Target uniaxial stress of Ge3Cl8 (P2_1/c): determination of the required strain along [010] under uniaxial stress

The strain along [010] under uniaxial stress at which the uniaxial stress of Ge3Cl8 (P2_1/c) reaches 0.271 GPa within 0.060 GPa is sought. It is determined by rev-vdW-DF2 calculations with Quantum ESPRESSO. Only -1.6, -0.8, +0.8 and +1.6 % are supported as settings for new runs.

At -0.8 %, a value of -0.311 GPa is obtained. It is known that more stretching needs more tensile stress. With the current value too low, +1.6 % was therefore chosen next, and 0.487 GPa was obtained. Linear estimation from the last two runs gives about +0.95 %. The run is made at +0.8 %, the closest available, with the result 0.278 GPa. The target of 0.271 GPa is thus met within the tolerance, and the search is concluded after three runs.

For reference, the runs are tabulated below in the order of execution.

```json
[
  {"strain (%)": -0.8, "uniaxial stress (GPa)": -0.311},
  {"strain (%)": 1.6, "uniaxial stress (GPa)": 0.487},
  {"strain (%)": 0.8, "uniaxial stress (GPa)": 0.278}
]
```